Picking from crystals with the antifluorite structure the crystal closest to a target volume per atom

Target: a volume per atom of 14.6 Å³, give or take 0.8 Å³. Candidates: 11 crystals with the antifluorite structure. Method: r2SCAN in VASP 6.6.1, one crystal per run.

The mean atomic mass is known for all candidates. Here it is:

| candidate | mean atomic mass (u) |
|---|---|
| K2Br | 52.70 |
| K2S | 36.75 |
| O2F | 17.00 |
| Al2O | 23.32 |
| Be2Ge | 30.22 |
| Cu2Te | 84.90 |
| Hf2Si | 128.35 |
| Si2Sn | 58.29 |
| In2Au | 142.20 |
| Mg2C | 20.21 |
| In2Sb | 117.13 |

Earlier results for crystals with the antifluorite structure show that those with a higher mean atomic mass mostly have a larger volume per atom. That guides the choice here.

Starting with K2Br, we get a volume per atom of 45.0 Å³.

Too high. So next a crystal with a lower mean atomic mass: O2F, whose mean atomic mass is 17.00 u. It gives 9.8 Å³.

A linear estimate puts the required mean atomic mass at about 21.87 u. Among the remaining crystals Al2O, at 23.32 u, is nearest. Its result is 14.7 Å³.

This crystal meets the condition, and the search ends here.